It is to be found which of 12 crystals of space group Pm-3m reaches a density of 3.71 g/cm³ to within 0.20 g/cm³. For this, PBE calculations in the unnamed plane-wave code are run on one candidate at a time. Known values of the mean atomic mass are available for every candidate, as listed here.

```
candidate,mean atomic mass (u)
AlO,21.5
Sc3CoAs,53.7
CuMoH6,20.7
Ga3InN,67.6
AlB3P4,22.9
Be3PdCl3,34.3
F,19.0
KNa3Ge,36.1
In4P,98.1
CaB6,15.0
Zr3PdSe4,87.0
ZrSi6,37.1
```

For crystals of space group Pm-3m, it is known from earlier results that a higher mean atomic mass mostly goes with a higher density. Candidates are chosen with this in mind. A first calculation was made for AlO, giving 3.46 g/cm³. The value is too low. The search moves to a higher mean atomic mass. For AlB3P4, with 22.9 u, the result is 3.27 g/cm³. Contrary to the rule of thumb, AlB3P4 gave a value further from the target, which shows that the mean atomic mass does not decide the matter alone. The search was then continued. To bring the result up, a candidate with a higher mean atomic mass is needed. The next calculation is for Be3PdCl3, with a mean atomic mass of 34.3 u, and gives 3.70 g/cm³. The target is reached with Be3PdCl3, whose result is 3.70 g/cm³, after three runs.